## Searching point defects in crystals that contain platinum for a given change in volume per atom

Which of 14 point defects in crystals that contain platinum has a change in volume per atom of -1.7 %, within 0.1 %? Candidates are calculated one at a time, using r2SCAN+D3(BJ) in the unnamed plane-wave code.

The distance to the site's neighbours of every candidate is known from earlier calculations. It is listed below.

| candidate | crystal structure | defect | mean distance to neighbours (Å) |
|---|---|---|---|
| TiPt2SnSe8 | P3m1 | Al-doped, cell of 48 atoms | 2.569 |
| PtTe2 | CdI2 type | I-doped, cell of 27 atoms | 2.853 |
| Pt3SnSe6S2 | P3m1 | As-doped, cell of 48 atoms | 2.494 |
| TiPt3Se7S | Pm | Cl-doped, cell of 24 atoms | 2.544 |
| Al4CuPt | R-3m | Ge-doped, cell of 24 atoms | 2.506 |
| TaPt3Se4S4 | P3m1 | Br-doped, cell of 36 atoms | 2.840 |
| TiNb2PtS8 | P3m1 | W-doped, cell of 48 atoms | 2.441 |
| Pt2Sn3S10 | C2/m | Cl-doped, cell of 45 atoms | 2.738 |
| Pt2TeSe2S | P3m1 | 11.1% Cl | 2.552 |
| PtSe2 | CdI2 type | Y-doped, cell of 27 atoms | 2.787 |
| PtTeSe | P3m1 | 16.7% P | 2.448 |
| PtSnSeS3 | P3m1 | As-doped, −0.8% biaxial strain in the (0001) plane, cell of 24 atoms | 2.693 |
| PtS2 | CdI2 type | 16.7% V | 2.402 |
| Pt5Te2Se8 | C2/m | Sb-doped, cell of 30 atoms | 2.642 |

Earlier results cover point defects in crystals that contain platinum. In these, the change in volume per atom is mostly larger where the distance to the site's neighbours is larger. The search uses this as a guide.

Pt2TeSe2S with 11.1% Cl is calculated first. It gives 0.0 %.

The result is too high. Next is PtTeSe with 16.7% P, with a smaller distance to the site's neighbours (2.448 Å). It gives -1.7 %.

This is the crystal sought. The search ends.